We want the biaxial strain in the (001) plane that brings the volume per atom of Zn5HgSe2S4 (Cm) to 21.87 Å³, give or take 0.02 Å³. Calculations with Stillinger-Weber, run in LAMMPS 22 Jul 2025, are used to find it. The set-up allows 0, +0.5, +1 and +1.5 % only, so any answer has to come from one of these.

At 0 % the calculation returns 21.75 Å³.

+0.5 % was chosen next because stretching a crystal usually gives it more volume and the last value was too low. It comes out at 21.88 Å³. That is within the tolerance of the target, so the search stops here after two runs.